Here we search for the strain along [010] under uniaxial stress that gives CrPdO2 (C2/m) a volume per atom of 11.29 Å³, with a tolerance of 0.02 Å³, by running PBE calculations in VASP. Runs are available at -3, -1.5, 0, +1.5 and +3 % and at no other settings.

Starting at 0 %, the calculation returns 11.37 Å³. The result is too high, and stretching a crystal usually gives it more volume. Following that, we choose −3 % for the next run and obtain 11.19 Å³. A linear estimate from the last two runs points to about −1.3 %. The nearest setting available is −1.5 %, and there the result is 11.28 Å³. This lies within the tolerance, so we are done.